At which biaxial strain in the (001) plane does the volume per atom of CoNi6PtSi8 (Pm) reach 11.921 Å³, within 0.020 Å³? We answer this with r2SCAN calculations in VASP. Runs are restricted to -3, -2, -1 and 0 %, and no other settings can be requested.

A first run at −1 % yields 12.141 Å³. The value so far is too high. Since stretching a crystal usually gives it more volume, the next setting is −2 %, which gives 12.040 Å³. From a linear estimate the target lies at about −3.2 %. Running at the nearest setting, −3 %, yields 11.927 Å³. That is close enough to the target of 11.921 Å³, and no further runs are needed.

All runs from this page are collected below in the order they were carried out.

```
strain (%),volume per atom (Å³)
-1,12.141
-2,12.040
-3,11.927
```